Finding the share of Zn replaced by Mg that gives ZnO (P4_2/mnm) a wanted mean nearest-neighbour distance

We want the mean nearest-neighbour distance of ZnO (P4_2/mnm) to come to 1.973 Å, within 0.001 Å, by changing the share of Zn replaced by Mg. Calculations with PW91 in SIESTA 5.4.2 show when it does. Only the settings 0, 25, 50, 75 and 100 % are available for runs.

A first run at 75 % gives 1.976 Å. Too high. To learn which way to move, we run a second time at 50 % and get 1.973 Å. The result is within the tolerance, so no more runs are needed. The search took two runs.